The aim was to find the pressure at which Zn2GaAgO4 (P2/m) has a volume per atom of 10.975 Å³, to within 0.020 Å³, using PBEsol calculations in VASP 6.6.1. The available runs are restricted to 0, 2, 4 and 6 GPa, and intermediate settings were not computed.

At 0 GPa, the starting point, the result is 11.264 Å³. It is known that pressure lowers the volume per atom. As the value so far is too high, the search turned to 2 GPa, where the result was 11.118 Å³. From a straight line through the two latest points, the target should lie at about 4.0 GPa. The closest setting, 4 GPa, gives 10.980 Å³. This is within the tolerance, which ends the search after three runs.